# How the pressure can be chosen to give AlInCu2O4 (P2/m) a set maximum zone-centre phonon frequency without LO shift

The question for AlInCu2O4 (P2/m) is this: at which pressure does its maximum zone-centre phonon frequency without LO shift come to 718.1 cm⁻¹, within 1.0 cm⁻¹? Calculations with PBEsol in VASP 6.6.1 will tell us. Here the choice is limited: a run can be performed at 0, 1.5, 3 and 4.5 GPa, and at no other setting.

We begin at 0 GPa, where the calculation yields 702.1 cm⁻¹. The first run was made at one end of the range of settings, and its value came out too low. Only settings on one side of it are left to try, so we turn next to 1.5 GPa, which gives 710.3 cm⁻¹.

If we draw a straight line through the last two results, it meets the target at roughly 2.9 GPa. We therefore run at 3 GPa, the closest setting available, and obtain 718.3 cm⁻¹. The result therefore lies close enough to the target of 718.1 cm⁻¹, and we stop after three runs.